Finding the share of K replaced by Cs at which K3TeH (Pm-3m) reaches a target density

At what share of K replaced by Cs does K3TeH (Pm-3m) reach a density of 3.505 g/cm³, within 0.100 g/cm³? Calculations with PBE+D3(BJ) in CP2K 2026.2 can answer that, as follows. The set of settings is fixed at 0, 33.3, 66.7 and 83.3 %, and runs outside that set are not possible.

A first run at 0 % comes out at 2.783 g/cm³. At an end of the range, the first value was too low. There is nothing further out to try, so the search steps inward to 33.3 %, where the value is 3.317 g/cm³. Still short of the target, though moving the right way, so I continued to 66.7 %, which gives 3.814 g/cm³. The search ends without a match. Settings 33.3 % and 66.7 % are neighbours, and their results bracket 3.505 g/cm³, yet both fall outside the tolerance. Of the two, 33.3 % comes closest at 3.317 g/cm³. Interpolating linearly between them puts the target at roughly 46 %.

To keep track, this table collects each run mentioned above in chronological order.

```
share replaced (%)  density (g/cm³)
0                             2.783
33.3                          3.317
66.7                          3.814
```